HfSiC2 (P3m1): reaching a target lattice parameter c by varying the pressure

This entry searches for the pressure at which HfSiC2 (P3m1) has a lattice parameter c of 5.374 Å, within 0.003 Å. All runs use PET-OMAD-S in UPET 0.3.1. Runs are available only at 0, 2, 4 and 6 GPa.

At 0 GPa, the first run gives 5.399 Å. So far the value is too high. The search moves to 2 GPa because pressure usually shortens the lattice parameters. Result: 5.375 Å. That is close enough to 5.374 Å. Search done after two runs.